Unnamed-code calculations with PBEsol guide the search. The target is a mean nearest-neighbour distance of 2.0019 Å for Ta2NbWO8 (Imm2), within 0.0020 Å. We vary the biaxial strain in the (001) plane. The runs exist for -1.6, -0.8, 0, +0.8 and +1.6 %, and for no other settings.

The first run, at 0 %, gives 1.9932 Å.

Physics points the way here: stretching a crystal usually moves its atoms apart. With the value too low, we pick +0.8 %. The result is 2.0032 Å.

We are within the tolerance now, and the search stops after two runs.